The band gap of ZrSO (P4/nmm) should reach 2.147 eV within 0.005 eV. The strain along [110] under uniaxial stress is varied to find the point. Method: PBE0, program: the unnamed code. Geometry relaxation was done separately, using PBEsol. The choice is limited to -3, -2, -1 and 0 %. Runs at other settings are not possible.

First setting 0 %. The value comes out as 2.236 eV. An extreme setting was used for the first run. The value it gave was too high. The search can only move one way from there. −2 % came next. It gave 2.172 eV. Drawing a straight line through the two latest runs points to about −2.8 %. So the next run is at −3 %, which gives 2.144 eV. This is close enough. The search is complete after three runs.